## Determination of the pressure at which MoSi2 (I4/mmm) attains a specified density

The task is to find the pressure at which MoSi2 (I4/mmm) has a density of 6.393 g/cm³, to within 0.020 g/cm³. The answer is sought through MS2 calculations in GPAW 26.7.0. Calculations are available at the following settings only: 0, 4, 8 and 12 GPa.

At 0 GPa, the starting point, the result is 6.281 g/cm³.

It is known that pressure raises the density. With the current value too low, the appropriate next setting is therefore 8 GPa, giving 6.502 g/cm³.

From the last two runs, a linear estimate puts the target at about 4.1 GPa. At 4 GPa, the nearest setting to this, the result is 6.394 g/cm³.

The result meets the target within the tolerance, and the search stops here, after three runs.

The following table gives every run, in the sequence in which it was performed.

```
pressure (GPa),density (g/cm³)
0,6.281
8,6.502
4,6.394
```